Candidate search for a specified bulk modulus among crystals of three elements

Among 9 crystals of three elements, a crystal with a bulk modulus of 161.0 GPa, within 6.0 GPa, was sought. Candidates were calculated one after another using PET-OMat-S in UPET. Values of volume per atom for each candidate, taken from earlier calculations, were as follows.

```
candidate	volume per atom (Å³)
LiCrS2 (C2/m)	15.85
TiTaO4 (P-42_1m)	11.49
ZrHfC (Pmn2_1)	16.81
HfNiSi4 (R-3m)	15.68
Cd6Te5S (Cm)	34.50
Fe4Te7S (R3)	19.79
FeCo2Pd (P4/mmm)	12.34
PdIrSi2 (Pmc2_1)	14.76
Zr2TaN3 (I4/mmm)	11.66
```

Earlier results for crystals of three elements showed that those with a larger volume per atom mostly had a lower bulk modulus. This guided the choice of candidates.

1. The search began with PdIrSi2, whose bulk modulus came out as 177.2 GPa.
2. Since the last result exceeded the target, ZrHfC was tried next, as its volume per atom of 16.81 Å³ was larger. It gave 164.1 GPa.

This crystal was within the tolerance of the target, and the search ended after two runs.